To find a crystal among 9 crystals of space group R3m with a bulk modulus of 181 GPa, within 6 GPa, the candidates were calculated one by one with PET-OMAD-S, using UPET.

Values of the mean nearest-neighbour distance for all candidates came from earlier calculations and are shown below.

| candidate | mean nearest-neighbour distance (Å) |
|---|---|
| ZnCdSe2 | 2.49 |
| Mo2Si5C7 | 1.91 |
| Mg4Te2SeS | 2.59 |
| CdCu4S5 | 2.25 |
| Ga2In2AsN3 | 2.06 |
| Ga2In2Bi2SbAs | 2.69 |
| CdHgTeSe | 2.69 |
| Si7Ge3 | 2.37 |
| GaIn4As5 | 2.58 |

Among crystals of space group R3m, earlier results had shown that a larger mean nearest-neighbour distance was mostly accompanied by a lower bulk modulus. I used this to choose the next candidate.

For the first candidate, Mg4Te2SeS, the calculation gave a bulk modulus of 41 GPa. The result was too low. A candidate with a smaller mean nearest-neighbour distance was therefore chosen, Ga2In2AsN3 at 2.06 Å, and it gave 112 GPa. This was too low, so a crystal with a smaller mean nearest-neighbour distance was tried next: Mo2Si5C7, with a mean nearest-neighbour distance of 1.91 Å. It gave 217 GPa. No candidate was found to meet the requirement. From the computed values and the search rule, the mean nearest-neighbour distance of the wanted crystal was expected to lie between 1.91 Å and 2.06 Å. None of the candidates not yet calculated fell there. The best result remained 217 GPa, obtained for Mo2Si5C7, after three runs in total.